I wanted the pressure at which Se2C (rutile) has a mean nearest-neighbour distance of 1.7056 Å, to within 0.0004 Å. To find it, I ran rVV10 in Quantum ESPRESSO. The only settings available for runs are 0, 1.5, 3, 4.5 and 6 GPa.

Starting at 0 GPa, I get 1.7139 Å.

The result so far is too high. Since pressure usually brings the atoms closer together, I moved to 1.5 GPa, which gives 1.7109 Å.

The linear estimate from the last two points is about 4.2 GPa. I ran the closest available setting, 4.5 GPa, and got 1.7065 Å.

Still short of the target in the same direction. At 6 GPa the result is 1.7046 Å.

No available setting hits the target. The results for 4.5 GPa and 6 GPa bracket 1.7056 Å, yet both miss the tolerance. I note 4.5 GPa as the closest, at 1.7065 Å, and a linear interpolation puts the target at roughly 5.2 GPa.